The aim is to find, among 11 crystals that contain nickel, a crystal whose density is 11.97 g/cm³ to within 0.20 g/cm³. Candidates are calculated one after another using HSE06 in the unnamed plane-wave code. The mean atomic mass of each candidate is already known and is listed below.

```
candidate      structure  mean atomic mass (u)
NiCu4Sn               C2                 71.93
Al3NiRh2          P4/mmm                 57.58
Al2Ni              P-62m                 37.55
Al2NiPt5          I4/mmm                136.01
TiNiGe      half-Heusler                 59.73
MnCo5Ni2          I4/mmm                 58.37
Ni3Sn4              C2/m                 92.99
Ni4CuSn2Sb        I4/mmm                 82.19
V7Ni              I4/mmm                 51.91
NiAuPd4Sn2          Pmmm                114.85
Ti2Ni             I4/mcm                 51.48
```

Previous calculations on crystals that contain nickel show that a higher density is mostly found together with a higher mean atomic mass. The next candidate is chosen with this in mind.

For the first candidate, NiCu4Sn, the density comes out as 9.04 g/cm³.

The last value being too low, Ni3Sn4 follows, with a higher mean atomic mass of 92.99 u. It returns 8.78 g/cm³.

Against expectation, Ni3Sn4 gives a value further from the target. Mean atomic mass evidently does not decide the outcome alone, and the search proceeds. Since the value falls short of the target, the next candidate has a higher mean atomic mass. This is NiAuPd4Sn2 (114.85 u), which yields 12.06 g/cm³.

Since the value is sufficiently close to the target of 11.97 g/cm³, this is the crystal that was being looked for. The search required three runs.